The mean nearest-neighbour distance of TiMo (Cmmm) was calculated with GPAW at the PBE level for several values of the pressure, until a value of 2.6046 Å was reached within 0.0030 Å. No runs are possible at settings other than 0, 4, 8, 12 and 16 GPa.

The first calculation, performed at 0 GPa, yielded 2.6760 Å. The value obtained so far was too high. Since pressure usually brings the atoms closer together, the search moved to 8 GPa, which gave 2.6384 Å. A straight line through the last two runs reaches the target at about 15.2 GPa. The nearest available setting, 16 GPa, gave 2.6064 Å. This is within the tolerance, and the search was therefore ended.

A complete list of the runs, given in the order of execution, is provided in the table below.

| pressure (GPa) | mean nearest-neighbour distance (Å) |
|---|---|
| 0 | 2.6760 |
| 8 | 2.6384 |
| 16 | 2.6064 |